The aim was to find the strain along [0001] under uniaxial stress at which NiBi (NiAs type) has a volume per atom of 19.99 Å³, to within 0.01 Å³, using optB88-vdW calculations in VASP. The available runs are restricted to -2, -1, 0, +1 and +2 %, and intermediate settings were not computed.

Starting at 0 %, we obtain 19.90 Å³.
The value so far is too low, and since stretching a crystal usually gives it more volume, the next run moved to +1 %, which gave 19.95 Å³.
From a straight line through the two latest points, the target should lie at about +1.8 %. The closest setting, +2 %, gives 19.99 Å³.
That is close enough to the target, 19.99 Å³, and the search stops here after three runs.